VASP 6.6.1 calculations with RPBE guide the search. The target is a density of 2.97 g/cm³ for SiC (zinc blende), within 0.01 g/cm³. We vary the biaxial strain in the (110) plane. We restrict the search to the settings we can compute, which are 0, +1.5, +3 and +4.5 %.

We begin with 0 %. This gives 3.13 g/cm³. Here stretching a crystal usually lowers its density. Our result is too high, so +3 % is the sensible next step. It yields 2.97 g/cm³. This meets the target of 2.97 g/cm³. The search ends.